Task: among 8 films that contain cadmium, find one with a surface energy of 0.43 J/m², within 0.01 J/m². The surface energy is calculated one candidate at a time with PET-MAD-S 1.6+D3(BJ) in UPET.

Candidates and their mean nearest-neighbour distance, from earlier calculations:

| candidate | crystal structure | film | mean nearest-neighbour distance (Å) |
|---|---|---|---|
| Zn4CdSe4S(100) | Imm2 | 8.0 Å | 2.3738 |
| CdSiN2(11-20) | R3m | 7.8 Å | 1.8150 |
| ZnCd4Te4Se(100) | I-4m2 | 6.7 Å | 2.6843 |
| ZnCdSb3I(010) | Cc | 5.0 Å | 2.7088 |
| Cd3Hg2SeS4(100) | I-4m2 | 8.3 Å | 2.4929 |
| Mg2CdO3(100) | C2/m | 6.6 Å | 2.1144 |
| ZnCd2Te3(11-20) | P3m1 | 6.9 Å | 2.6915 |
| Zn4CdSe5(11-20) | R3m | 6.1 Å | 2.4164 |

In earlier results on films that contain cadmium, mean nearest-neighbour distances and surface energies mostly move in opposite directions: a larger mean nearest-neighbour distance, a lower surface energy. That guides the choice. Starting with ZnCd4Te4Se(100) gives 0.45 J/m². Above target, so ZnCdSb3I(010) is chosen for its larger mean nearest-neighbour distance of 2.7088 Å. It yields 0.44 J/m². The search ends here, after two runs. This crystal is the one sought.